Matching a target electron affinity within sheets that contain bromine

Among 12 sheets that contain bromine, we look for an electron affinity of 3.32 eV, within 0.07 eV, and run HSE06@PBE in GPAW on one candidate at a time. The structures come from a prior relaxation with PBE+D3(BJ).

From earlier calculations, the band gap of each candidate is known:

| candidate | form | band gap (eV) |
|---|---|---|
| MgBr2 | single layer | 6.0 |
| AuBr | 5 layers | 2.4 |
| NbIBrO | 2 layers | 1.6 |
| NbInP2Br2 | single layer | 0.8 |
| ZnGeBr6 | single layer | 2.5 |
| BiBr3 | 2 layers | 3.6 |
| HfBrN | 3 layers | 3.3 |
| SrPbI2Br2 | 2 layers | 3.5 |
| Bi2BrClO2 | 2 layers | 3.3 |
| Nb3Br8 | 2 layers | 0.3 |
| LiBiBr4 | 2 layers | 3.3 |
| MgZnBr4 | 3 layers | 4.6 |

Among sheets that contain bromine, a larger band gap mostly goes with a smaller electron affinity, according to earlier results. The search uses this to pick the next candidate. ZnGeBr6 comes first and gives 5.27 eV. Since the value lies above the target, we choose a larger band gap and calculate MgBr2 (6.0 eV), which gives 2.09 eV. From a linear estimate, the target lies at a band gap of about 4.6 eV. Among the candidates left, MgZnBr4 is closest with 4.6 eV, giving 3.32 eV. The search therefore ends with this crystal after three runs.